Crystals that contain antimony: locating a crystal with a prescribed transverse speed of sound

We searched 9 crystals that contain antimony for a crystal whose transverse speed of sound equals 2.1 km/s to within 0.1 km/s, calculating one candidate at a time with SevenNet-l3i5 in SevenNet. For all candidates, the mean atomic mass had been determined previously. The values are listed below.

```
candidate      structure  mean atomic mass (u)
HfSnPb4Sb2O13         Cm                  75.1
Cs3K2AgSb2          R-3m                 103.5
Ga4InSb5              Cm                 100.3
In2SbAs            P-4m2                 106.6
Ga2SbAs            P-4m2                  84.0
BaNa4SrCd2Sb4         Pm                  85.7
LiTi2SbS6             R3                  41.7
Ag3Bi2SbS6         P-3m1                  88.0
Al2SbAs            P-4m2                  62.7
```

For crystals that contain antimony, previous results indicated that a higher mean atomic mass was mostly accompanied by a lower transverse speed of sound. This trend was used to choose the next candidate. Starting with Ag3Bi2SbS6, we obtained 1.5 km/s. The next candidate, HfSnPb4Sb2O13, was chosen for its lower mean atomic mass of 75.1 u, because the previous value was too low. It gave 2.8 km/s. According to a linear estimate, the target corresponded to a mean atomic mass of about 82.0 u. The next candidate was Ga2SbAs (84.0 u), which gave 2.1 km/s. This matched the target of 2.1 km/s within the tolerance, so this crystal was the one being looked for.